Picking out one of the crystals of the CsCl type by its Young's modulus

The aim is to find, among 13 crystals of the CsCl type, a crystal whose Young's modulus is 44 GPa to within 9 GPa. Each candidate is calculated in turn with PBE using Quantum ESPRESSO.

The table below lists the mean nearest-neighbour distance for each candidate, taken from earlier calculations.

```
candidate  mean nearest-neighbour distance (Å)
AlCo                                    2.4679
HfRu                                    2.8130
CaIn                                    3.3461
LiPd                                    2.5899
NbV                                     2.7426
InNi                                    2.7284
ScAl                                    2.9248
TiZn                                    2.7206
GaNi                                    2.5282
AlNi                                    2.5045
TlCl                                    3.3720
LiIn                                    2.9443
RbF                                     2.9894
```

The choice of candidates is guided by earlier results for crystals of the CsCl type, in which a larger mean nearest-neighbour distance has mostly gone together with a lower Young's modulus.

First up is LiPd, with a result of 80 GPa. As the result lies above the target, the search continues with TiZn, where the mean nearest-neighbour distance is larger at 2.7206 Å, and obtains 123 GPa. For TiZn the value went the wrong way despite the rule of thumb, which shows that the mean nearest-neighbour distance alone does not decide the outcome. Even so, the search goes on. As the result lies above the target, the search continues with RbF, where the mean nearest-neighbour distance is larger at 2.9894 Å, and obtains 29 GPa. A straight line through the last two results puts the target at a mean nearest-neighbour distance of about 2.9465 Å. Of the remaining candidates, LiIn comes closest at 2.9443 Å, and it gives 48 GPa. This is the one we were after, which ends the search after four runs.